# Searching among crystals of space group P3m1 that contain nitrogen for a prescribed band gap

We search 10 crystals of space group P3m1 that contain nitrogen for one with a band gap of 0.757 eV to within 0.100 eV, computing each candidate in turn with PBEsol+SOC in GPAW. All structures had been relaxed with PBEsol prior to these calculations.

Known values of mean atomic mass for the candidates are as follows.

```
candidate,mean atomic mass (u)
AlBPN,20.69
Ga3AsPN,54.85
GaBN2,27.14
GaBPN,31.38
InBPN,42.65
AlBN2,16.45
InBN2,38.41
In3AsPN,77.39
ScBN2,20.95
B3AsPN,25.39
```

Guided by earlier results for crystals of space group P3m1 that contain nitrogen, in which the band gap is mostly smaller where the mean atomic mass is higher, the search proceeds accordingly.

The first candidate is ScBN2, with a band gap of 1.888 eV. Since the value lies above the target, we choose InBN2, a crystal with a higher mean atomic mass (38.41 u). It returns 0.800 eV. No further candidates need to be examined, since this crystal meets the tolerance.